This search looked for the pressure that brought the volume per atom of Sb4N3F3 (C2/m) to 13.9 Å³, with a tolerance of 0.1 Å³, using LDA in CP2K 2026.2. Only the settings 0, 3, 6 and 12 GPa were available for the runs.

Starting at 0 GPa, the calculated value was 15.1 Å³.

At this point the result was too high. It is known that pressure lowers the volume per atom. The search therefore moved to 6 GPa, which gave 13.9 Å³. With the result within the tolerance around the target of 13.9 Å³, the search was complete after two runs.